We want the pressure at which Li2SiPb (P6_3/mmc) has a lattice parameter c of 8.574 Å, with a tolerance of 0.010 Å. Each run is a PBEsol calculation in GPAW. Only the following settings can be used in a run: 0, 0.5, 1 and 2 GPa.

The first run, at 0.5 GPa, gives 8.504 Å. At this point the result is too low. It is known that pressure usually shortens the lattice parameters. Applying this, the next setting is 0 GPa, and the run gives 8.577 Å. This is within the tolerance, so the search ends. If we interpolate between the runs, the setting for exactly 8.574 Å is about 0.021 GPa.